My aim in this section is to find the share of Te replaced by S at which CdTe (zinc blende) attains a volume per atom of 27.317 Å³, to within 0.500 Å³. The calculations were done with SCAN+rVV10, using VASP 6.6.1. Calculations are available only at the following settings: 0, 25, 50, 75 and 100 %.

The run at 50 %, with which I began, gives 29.485 Å³. Being above the target, this result calls for a second run to establish the direction. At 0 % I obtain 34.316 Å³. On a linear estimate from the last two runs, the target lies at about 72 %. The next run was therefore at 75 %, which is as close as the settings allow, and it gives 27.229 Å³. With this result inside the tolerance, no further runs are needed. The search took three runs.

I summarise the runs of this section in the table below, keeping the order in which they were done.

\begin{tabular}{lr}
\hline
share replaced (\%) & volume per atom (Å³) \\
\hline
50 & 29.485 \\
0 & 34.316 \\
75 & 27.229 \\
\hline
\end{tabular}